Among 9 films that contain aluminium, a crystal with a band gap within 0.040 eV of 0.588 eV is sought. Each candidate is calculated in turn with PBE, using Quantum ESPRESSO 7.5.

Earlier calculations give the mean nearest-neighbour distance for every candidate, as shown in the following table.

| candidate | crystal structure | film | mean nearest-neighbour distance (Å) |
|---|---|---|---|
| AlInBi2(11-20) | R-3m | 8.5 Å | 2.9611 |
| MnAlAu2(110) | Heusler | 4.5 Å | 2.7322 |
| AlInCu2Se4(11-20) | P-3m1 | 9.9 Å | 2.4113 |
| ScAlAs2(11-20) | R-3m | 7.6 Å | 2.5153 |
| Al2O3(11-20) | R3m | 6.1 Å | 1.7908 |
| Al3Ag(001) | C2/m | 9.9 Å | 2.6991 |
| YAl2N3(10-10) | P-3m1 | 13.4 Å | 1.9517 |
| Al2InN3(11-20) | P3m1 | 4.9 Å | 1.8823 |
| YSc2AlN4(010) | C2/m | 8.0 Å | 2.0646 |

The choice is guided by earlier results for films that contain aluminium, in which a larger mean nearest-neighbour distance mostly coincides with a smaller band gap.

1. The search begins with YSc2AlN4(010). Its band gap is 0.966 eV.
2. Above the target, the search moves to a larger mean nearest-neighbour distance and takes AlInCu2Se4(11-20) (2.4113 Å). This gives 0.565 eV.

This crystal meets the target of 0.588 eV within the tolerance, and the search stops.